The aim was to find the share of Al replaced by Co at which the lattice parameter a of Al (fcc) reached 3.542 Å, within 0.030 Å. This was determined by calculations with PBEsol in VASP. No settings other than 0, 25, 75 and 100 % could be used for the runs.

The initial setting was 0 %, for which 4.020 Å was obtained.

Because the opening run sat at an extreme of the range and its result exceeded the target, the search continued from the one side left open. Setting 25 % was tried next and yielded 3.762 Å.

Since the last step had not gone far enough, the next run was made beyond it, at 100 %, yielding 3.462 Å.

From a linear estimate based on the last two runs, the target was expected at about 80 %. The next run, at 75 %, gave 3.527 Å.

This met the target of 3.542 Å within the tolerance, and no further runs were made.